This search looks for a work function of 4.35 eV, within 0.09 eV, among 10 films that contain potassium, calculating one candidate at a time with PBEsol in the unnamed plane-wave code. The mean nearest-neighbour distance of every candidate is known from earlier calculations:

```
candidate	crystal structure	film	mean nearest-neighbour distance (Å)
KFe2As2(101)	I4/mmm	3.6 Å	2.505
K2RhF6(10-10)	–	10 Å, K at the surface	2.096
CsKNF(100)	–	7 Å, K at the surface	2.297
CsKRhF6(10-10)	–	10 Å, Cs at the surface	2.123
K11Ba6Na4Sb9(100)	–	9 Å, Na at the surface	3.436
K5Ba2Sb3(100)	–	9 Å, K at the surface	3.489
RbKRhF6(10-10)	–	10 Å, Rb at the surface	2.110
KMnCoAs2(100)	I-4m2	7.6 Å	2.497
KHg2(100)	Imma	5.1 Å	3.145
KNi2Se2(100)	I4/mmm	5.8 Å	2.466
```

For films that contain potassium, earlier results show mean nearest-neighbour distance and work function mostly moving in opposite directions. A larger mean nearest-neighbour distance therefore points to a smaller work function.

1. The first candidate is KMnCoAs2(100), with a work function of 3.79 eV.
2. This is too low, so the next candidate has a smaller mean nearest-neighbour distance: CsKRhF6(10-10), at 2.123 Å. It gives 4.41 eV.

With this result, the crystal sought is found after two runs.